Which of the 11 crystals that contain aluminium has a maximum zone-centre phonon frequency without LO shift of 268.02 cm⁻¹, to within 20.00 cm⁻¹? The maximum zone-centre phonon frequency without LO shift is calculated for one candidate at a time with PET-MAD-S 1.6 in UPET 0.3.1. Each candidate's mean nearest-neighbour distance has already been calculated. The values are summarised in the table below.

| candidate | structure | mean nearest-neighbour distance (Å) |
|---|---|---|
| YScAl2N4 | R3m | 2.1679 |
| Al5As3P2 | R3m | 2.4067 |
| AlCu2Ag | P3m1 | 2.5186 |
| NaAlSi | P4/nmm | 2.7437 |
| LiAl2AgS4 | I-4 | 2.3231 |
| LaAl2 | cubic Laves | 3.0499 |
| Al2GaBSb4 | P3m1 | 2.5209 |
| Sr2VAlO6 | P4/mmm | 2.0189 |
| Al2In | CdI2 type | 2.8654 |
| TaAlRu | Amm2 | 2.6130 |
| AlGa2SbP2 | P3m1 | 2.4081 |

For crystals that contain aluminium, earlier calculations indicate that a lower maximum zone-centre phonon frequency without LO shift mostly accompanies a larger mean nearest-neighbour distance. The candidates are ranked accordingly.

The search starts with YScAl2N4. Its maximum zone-centre phonon frequency without LO shift comes out at 733.90 cm⁻¹. Since the value is too high, LaAl2 is tried next because of its larger mean nearest-neighbour distance of 3.0499 Å. Its result is 262.47 cm⁻¹. As this falls within the tolerance, the search ends with this crystal after two runs.